Using the pressure to bring the volume per atom of Zr2TiGeO8 (Cm) to a chosen value

What we set out to find was the pressure that brought the volume per atom of Zr2TiGeO8 (Cm) to 12.745 Å³ within 0.060 Å³, using rigid-ion Morse calculations in LAMMPS 22 Jul 2025. Only the settings 0, 5, 10, 15 and 20 GPa are admissible for the calculations.

Our first try was at 0 GPa, which came out at 13.390 Å³.

At this point the value was too high. We knew that pressure lowers the volume per atom, so we moved to 10 GPa, which gave 12.773 Å³.

That was within the tolerance, so we stopped there.